Reaching a target maximum zone-centre vibration frequency in In4SbP3 (P-43m) by varying the share of In replaced by Ga

The question: at which share of In replaced by Ga does the maximum zone-centre vibration frequency of In4SbP3 (P-43m) reach 301 cm⁻¹, within 2 cm⁻¹? Calculations with r2SCAN in the unnamed plane-wave code answer it. Runs are available only at 0, 25, 50, 75 and 100 %.

We begin at 25 %. The result is 313 cm⁻¹. The value lies above the target. One point does not fix the direction. So we try 50 % next, which gives 326 cm⁻¹. Draw a straight line through the last two results. It meets the target near 2 %. We run the nearest setting, 0 %, and get 300 cm⁻¹. The target was 301 cm⁻¹. This result lies within the tolerance, so we stop after three runs.